This section looks for a defect formation energy of 2.344 eV among 9 nitrogen vacancies, with a tolerance of 0.080 eV. Calculations use PBE+D3(BJ) in VASP and are done one by one. The following table gives the outward shift of the neighbours of every candidate. The values come from earlier calculations.

```json
[
  {"candidate": "HfNCl", "crystal structure": "Pmmn", "defect": "N vacancy, cell of 23 atoms", "mean outward shift of neighbours (Å)": 0.04},
  {"candidate": "ZrBrN", "crystal structure": "Pmmn", "defect": "N vacancy, cell of 23 atoms", "mean outward shift of neighbours (Å)": 0.06},
  {"candidate": "AlB5P3N3", "crystal structure": "Cm", "defect": "N vacancy (site 2 of 3), cell of 35 atoms", "mean outward shift of neighbours (Å)": 0.21},
  {"candidate": "AlBPN", "crystal structure": "R3m", "defect": "N vacancy, cell of 27 atoms", "mean outward shift of neighbours (Å)": 0.07},
  {"candidate": "HfTiN2Cl2", "crystal structure": "Pmm2", "defect": "N vacancy (site 1 of 2), cell of 23 atoms", "mean outward shift of neighbours (Å)": 0.08},
  {"candidate": "ZrNCl", "crystal structure": "R-3m", "defect": "N vacancy, cell of 23 atoms", "mean outward shift of neighbours (Å)": 0.02},
  {"candidate": "ZrIN", "crystal structure": "R-3m", "defect": "N vacancy, cell of 23 atoms", "mean outward shift of neighbours (Å)": 0.05},
  {"candidate": "Sc3Se3N", "crystal structure": "P-62m", "defect": "N vacancy, cell of 27 atoms", "mean outward shift of neighbours (Å)": 0.22},
  {"candidate": "TiIN", "crystal structure": "Pmmn", "defect": "N vacancy, cell of 23 atoms", "mean outward shift of neighbours (Å)": 0.12}
]
```

For nitrogen vacancies, a larger outward shift of the neighbours mostly goes with a lower defect formation energy. The choice of candidate follows this.

The N vacancy in HfTiN2Cl2 is calculated first. The defect formation energy is 2.954 eV. The value is above the target, so we pick a larger outward shift of the neighbours. The N vacancy in TiIN has 0.12 Å and gives 2.337 eV. This is the crystal sought. The search ends after two runs.